## Target lattice parameter c for Ga3In2As3P2 (Imm2): search over pressure

At which pressure does the lattice parameter c of Ga3In2As3P2 (Imm2) come to 28.53 Å, within 0.02 Å? Calculations with LDA in CP2K are used to answer this. Calculations are available only at the following settings: 0, 1, 2 and 4 GPa.

Starting at 0 GPa, the calculation returns 28.67 Å. It is known that pressure usually shortens the lattice parameters. As the value was too high, the search moved to 1 GPa, and the result was 28.54 Å. The deviation from the target is within the tolerance. The search therefore ends.